## A screen of crystals that contain oxygen by mean nearest-neighbour distance

Among 10 crystals that contain oxygen, one was sought with a mean nearest-neighbour distance of 1.8947 Å, within 0.0200 Å. The PW91 calculations, run in SIESTA 5.4.2, took one candidate at a time.

For each candidate, the mean atomic mass was known beforehand:

| candidate | structure | mean atomic mass (u) |
|---|---|---|
| ScAlIn2O6 | R3 | 39.8 |
| Y2BiSbO7 | Imma | 56.4 |
| ZrSiO4 | I4_1/a | 30.6 |
| WO2 | rutile | 71.9 |
| Ba2LaTaO6 | R-3 | 69.1 |
| Ba2SrSn3O9 | P4/mmm | 57.5 |
| AlGaO3 | R-3c | 28.9 |
| Y2NbBiO7 | Imma | 53.8 |
| GeO2 | P6_3/mmc | 34.9 |
| Sr2ZrHfO6 | I4/m | 54.1 |

Previous calculations on crystals that contain oxygen had shown a tendency for the mean nearest-neighbour distance to be larger when the mean atomic mass was higher. That tendency guided which candidate came next.

1. The search began with GeO2, which gave 1.7488 Å.
2. The value was too low, pointing to a higher mean atomic mass. The next candidate, Sr2ZrHfO6 with 54.1 u, gave 2.2008 Å.
3. The last two points, on a straight line, placed the target at a mean atomic mass of about 41.1 u. Among those left, ScAlIn2O6 with 39.8 u came closest. Its result was 2.0089 Å.

That was where the search stopped. Both the earlier results and the guiding rule pointed to a mean atomic mass between 34.9 u and 39.8 u, but none of the remaining candidates sat in that window. ScAlIn2O6 had come closest, at 2.0089 Å.